The biaxial strain in the (0001) plane at which the maximum zone-centre phonon frequency without LO shift of AlN (wurtzite) reaches 699.64 cm⁻¹, within 2.00 cm⁻¹, was determined by calculations with PBEsol in VASP. The settings at which runs are possible are limited to -2, -1, 0, +1 and +2 %.

A value of 732.94 cm⁻¹ was obtained from the first run, at −2 %. Since the first run already used an extreme setting and its value came out too high, the search could only continue in one direction. The next run was made at −1 %, which gave 723.81 cm⁻¹. A straight line through the last two results gives about +1.6 % for the target. The nearest available setting is +2 %, which gave 699.92 cm⁻¹. This agrees with the target of 699.64 cm⁻¹ within the tolerance. In total, three runs were made.